## Share of Na replaced by Rb required for a target density in NaF (rock salt)

The question considered is which share of Na replaced by Rb brings the density of NaF (rock salt) to 2.94 g/cm³, with a tolerance of 0.06 g/cm³. It is answered by AM05 calculations in SIESTA. Results exist for the settings 0, 25, 50, 75 and 100 % only. Intermediate settings were not computed.

Starting at 0 %, the value obtained is 2.72 g/cm³.

A value that is too low at the outermost setting leaves only one direction open. This was the outcome of the first run, and the search continued with 25 %, which gave 2.93 g/cm³.

The search therefore ends, having required two runs in total.